# Target mean nearest-neighbour distance of MgSiO3 (R-3): determination of the required biaxial strain in the (0001) plane

Sought is the biaxial strain in the (0001) plane at which MgSiO3 (R-3) has a mean nearest-neighbour distance of 1.8203 Å, within 0.0020 Å. Calculations with PBE in VASP are used. Runs are restricted to -3, -2, -1 and 0 %, and no other settings can be used.

The first run, at 0 %, gives 1.8295 Å.

It is known that stretching a crystal usually moves its atoms apart. With the current value too high, -1 % was therefore chosen next, and 1.8191 Å was obtained. This result lies within the tolerance of the target value, so no further runs were made.